## Biaxial strain in the (10-10) plane as a control on the volume per atom of Si4SnC5 (R3m)

At which biaxial strain in the (10-10) plane does the volume per atom of Si4SnC5 (R3m) come to 11.422 Å³, within 0.030 Å³? Calculations with LDA in VASP 6.6.1 are used to answer this. Runs are possible at -1, 0, +1 and +2 % only, so the answer has to be one of these settings.

Starting at 0 %, the calculation gives 11.245 Å³. The value so far is too low. Since stretching a crystal usually gives it more volume, the next setting is +2 %, which gives 11.609 Å³.

The last two runs, joined by a straight line, point to about +1.0 %. The run is made at +1 %, the nearest available setting, with a result of 11.425 Å³. This is within the tolerance, and the search ends after three runs.